Which strain along [0001] under uniaxial stress gives Mg2ZnO3 (P-3m1) a volume per atom of 9.387 Å³, to within 0.008 Å³? Rigid-ion Morse runs in LAMMPS settle this. Only the settings -1.6, -0.8, 0, +0.8 and +1.6 % are available for runs.

Starting at 0 %, the result is 9.366 Å³. The result so far is too low. As stretching a crystal usually gives it more volume, the search moves to +0.8 %, which yields 9.406 Å³. Neither 0 % nor +0.8 %, which are neighbours, gives a result within the tolerance of the target, although 9.387 Å³ lies between their results. The best is +0.8 % at 9.406 Å³. Interpolating linearly gives about +0.42 % for the target.